The task is to find the strain along [1-100] under uniaxial stress at which MoSe2 (R3m) has a volume per atom of 20.54 Å³. A deviation of 0.01 Å³ is allowed. Each run is a calculation with optB86b-vdW, done in VASP. Calculations are available only at 0, +0.5, +1 and +1.5 %.

The first run is at 0 %. It gives 20.49 Å³. We have a value that is too low. It is known that stretching a crystal usually gives it more volume. This points to +1 % as the next setting. That run gives 20.60 Å³. Fit a straight line to the last two points. The target falls at about +0.45 %. So the next run is at +0.5 %. It gives 20.54 Å³. This is within the tolerance, so the search ends.